Using LDA in VASP, we search for the biaxial strain in the (100) plane at which the band gap of TiO2 (Pbcn) equals 2.413 eV to within 0.010 eV. In answering this, we are restricted to the settings at which a run can be made, namely -2, -1, 0, +1 and +2 %.

The first run, at −2 %, gives 2.665 eV. A value that is too high at an end of the range tells us which way to go, since settings exist on one side only. The next step is −1 %, and this run gives 2.650 eV. Since the last step helped but did not reach the target, we go further, to 0 %, where the calculation gives 2.620 eV.

The direction was right and the step too short, so we continue to +1 % and find 2.517 eV. The straight line through the two most recent runs crosses the target at about +2.0 %. Taking the closest available setting, +2 %, we find 2.414 eV. That falls within the tolerance, so no further runs are needed, and the search is complete after five runs.